**Screening films with (110) faces for a target surface energy**

This search looks for a crystal with a surface energy of 0.57 J/m², within 0.10 J/m², among 12 films with (110) faces. Each candidate in turn gets a PBEsol calculation in GPAW.

From earlier calculations, the mean nearest-neighbour distance of every candidate is already known:

| candidate | crystal structure | film | mean nearest-neighbour distance (Å) |
|---|---|---|---|
| Pb2SeS(110) | P4/mmm | 6.0 Å | 2.7082 |
| Fe(110) | bcc | 11.9 Å | 2.4160 |
| CoPt(110) | P4/mmm | 7.5 Å | 2.5391 |
| GaSb(110) | zinc blende | 6.5 Å | 2.6447 |
| In6CuAg(110) | C2/m | 11.7 Å | 2.7125 |
| MoC(110) | zinc blende | 11.5 Å | 1.9798 |
| ZrPtGe(110) | half-Heusler | 8.7 Å | 2.5754 |
| ZrHfNbN3(110) | I4mm | 8.9 Å | 2.1720 |
| TiTaSi4(110) | F222 | 6.2 Å | 2.4468 |
| BaTe(110) | rock salt | 9.8 Å | 3.3570 |
| CaB6(110) | Pm-3m | 5.8 Å | 1.8373 |
| Li2AlAg(110) | F-43m | 4.4 Å | 2.5907 |

Among films with (110) faces, a larger mean nearest-neighbour distance mostly goes with a lower surface energy, according to earlier results. The search uses this to choose among the candidates. A calculation on ZrPtGe(110) opens the search and returns 2.11 J/m². The result lies above the target. We move to a larger mean nearest-neighbour distance and take BaTe(110) (3.3570 Å), which yields 0.54 J/m². The search therefore ends with this crystal as the one sought.